We searched for the biaxial strain in the (001) plane that brought the in-plane stress of GeSn3Se4 (Pm) to 0.75 GPa, to within 0.08 GPa, using r2SCAN+rVV10 calculations in VASP. Only a fixed set of settings was available for the simulations: -1, -0.5, +0.5 and +1 %.

At +0.5 %, the starting point, the result was 0.40 GPa.
The value so far was too low. Since more stretching needs more tensile stress, the next run used +1 %, which gave 0.76 GPa.
With that, the target of 0.75 GPa was met, and the search stopped.
Interpolating between the runs, exactly 0.75 GPa would have been reached at about +0.986 %.